Among 9 crystals of space group P3_121, one is sought whose band gap lies within 0.20 eV of 2.38 eV. The band gap is obtained candidate by candidate from r2SCAN calculations in the unnamed code.

The volume per atom of each candidate is known from earlier calculations and is listed below.

| candidate | volume per atom (Å³) |
|---|---|
| TiO2 | 18.04 |
| GeO2 | 13.59 |
| Ti | 17.26 |
| HgTe | 32.77 |
| Cl | 28.87 |
| Ru | 15.62 |
| SiO2 | 12.62 |
| Br | 35.97 |
| S | 27.40 |

For crystals of space group P3_121, earlier calculations indicate that the band gap is mostly smaller where the volume per atom is larger. The selection of candidates follows this trend. Starting with HgTe, one obtains 0.95 eV. With the result below the target, S follows, having a volume per atom of 27.40 Å³, which is smaller. Its result is 2.42 eV. S meets the target with 2.42 eV, after two runs.